Finding the pressure at which H3SeC4 (P2_1/c) reaches a given band gap

We wish to determine the pressure for which H3SeC4 (P2_1/c) has a band gap of 2.48 eV, allowing a tolerance of 0.02 eV. Each trial is a calculation with r2SCAN+D3(BJ), carried out in the unnamed code. Only the settings 0, 1.5, 3 and 6 GPa may be used for runs. Intermediate values are not accessible.

We begin at 6 GPa, which yields 2.10 eV. The first run was placed at one end of the range of settings, and its result came out too low. Only settings on one side are left to try, so the search moves to 1.5 GPa, which gives 2.34 eV. A straight line through the last two runs reaches the target at about −1.1 GPa. The nearest available setting is 0 GPa, which gives 2.47 eV. This lies within the tolerance of the target, and the search ends here after three runs.